The task is to set the biaxial strain in the (111) plane so that the volume per atom of Cs2NaMoF6 (Fm-3m) is 18.15 Å³, give or take 0.06 Å³. We use PET-OMat-S calculations in UPET. The runs are limited to -2.4, -1.2, 0, +1.2 and +2.4 %.

The first result, at 0 %, is 18.43 Å³. It is known that stretching a crystal usually gives it more volume. The current value is too high, so the next setting was -1.2 %. This run gave 18.14 Å³.

This is within the tolerance of the target, so the search ends. By interpolation between the runs, the exact target of 18.15 Å³ lies at about -1.16 %.